To find which of 11 crystals that contain scandium had a mean nearest-neighbour distance of 2.2621 Å (tolerance 0.0500 Å), I calculated the mean nearest-neighbour distance candidate by candidate using the unnamed plane-wave code with PBE. Here is the mean atomic mass for each candidate, which was known beforehand.

| candidate | structure | mean atomic mass (u) |
|---|---|---|
| ScSb3Te2Se | R3m | 106.3 |
| Sc2AlGaO6 | R3 | 28.3 |
| Sc2Co2N3Cl3 | P-6m2 | 35.6 |
| Sc4CN3 | Pm-3m | 29.2 |
| NaSc2AgTe4 | P4/mmm | 91.4 |
| LaScSi2O7 | C2 | 32.0 |
| Ca2ScVO6 | I4/m | 27.2 |
| Sc2Al2InN5 | Cm | 32.9 |
| YScO3 | R-3c | 36.4 |
| Sc3GaB2N6 | Cm | 25.9 |
| YSc3InN5 | R3m | 40.9 |

In earlier results for crystals that contain scandium, the mean nearest-neighbour distance was mostly larger when the mean atomic mass was higher, which I used to pick the next candidate.

1. The search began with Sc2AlGaO6, for which I got 1.9523 Å.
2. The result was below the target, so the next candidate needed a higher mean atomic mass. I chose YScO3 (36.4 u), which gave 2.1144 Å.
3. From a linear estimate based on the last two results, the target corresponded to a mean atomic mass of roughly 43.8 u. The closest remaining candidate was YSc3InN5, at 40.9 u, which gave 2.2959 Å.

Since that was close enough to 2.2621 Å, this crystal was the one sought.